# Finding a crystal with a wanted volume per atom among crystals of three elements

This search goes through 12 crystals of three elements looking for a volume per atom of 20.671 Å³ within 0.600 Å³. The volume per atom of each candidate comes from a separate WC calculation in GPAW.

To guide the choice, here is the known mean atomic mass of each candidate.

```
candidate          mean atomic mass (u)
RbBrO3 (R3m)                         43
MgAs2P2 (P2_1/c)                     47
Ga3SbAs2 (I-4m2)                     80
LiBe2Ge2 (P4/nmm)                    34
ZrCu2Hg (Heusler)                   105
TiSi3C4 (Amm2)                       23
CuAgSn2 (P-3m1)                     102
GeSnPb2 (P-4m2)                     151
CdPbS2 (R-3m)                        96
Zr3HfO8 (P-4m2)                      48
AlAgSe2 (I-42d)                      73
LuTaO4 (I-4m2)                       70
```

Earlier results for crystals of three elements show that those with a higher mean atomic mass mostly have a larger volume per atom. This guides which candidate to try next. For Zr3HfO8, the first candidate, we get 11.001 Å³. Below target. Going to a higher mean atomic mass, we calculate CuAgSn2 (102 u) and get 20.424 Å³. This crystal meets the target within the tolerance. The search took two runs in total.